The thickness of a film with (001) faces is sought at which the band gap of AgCl (rock salt) reaches 1.136 eV, within 0.020 eV. This is answered by calculations with LDA in FLEUR MaX-R8.1. The crystal structures were relaxed beforehand with PBEsol. This is a different method. The runs are limited to 5.4, 8.2, 10.9 and 13.6 Å.

The first run is made at 13.6 Å. It gives 0.703 eV. Too low a value was returned by the first run. That run had been made at an extreme setting. For this reason the remaining candidates all lie on one side, and 10.9 Å is taken next. The result is 0.825 eV. The direction was right, but the step was too short. The next run is made at 8.2 Å. The result is 0.843 eV. The last change helped, but not enough. So the search goes further, to 5.4 Å. There, 1.138 eV is found. This is within the tolerance, and the search ends.